Choice of share of Y replaced by Ti for a target lattice parameter a of YN (rock salt)

The lattice parameter a of YN (rock salt) should reach 4.716 Å, within 0.030 Å. The share of Y replaced by Ti needed for this is found by PBEsol calculations in Quantum ESPRESSO 7.5. Results can be obtained for 0, 25, 50, 75 and 100 %, but not for intermediate or other settings.

The run at 100 % comes first and gives 4.205 Å.

With the value of the first run too low at the extreme setting, the search can proceed in one direction only. It continues with 75 %, giving 4.388 Å.

A linear estimate from the last two runs gives about 30 %. The closest setting available is 25 %, which yields 4.710 Å.

The result meets the target of 4.716 Å within tolerance, so the search stops here, after three runs.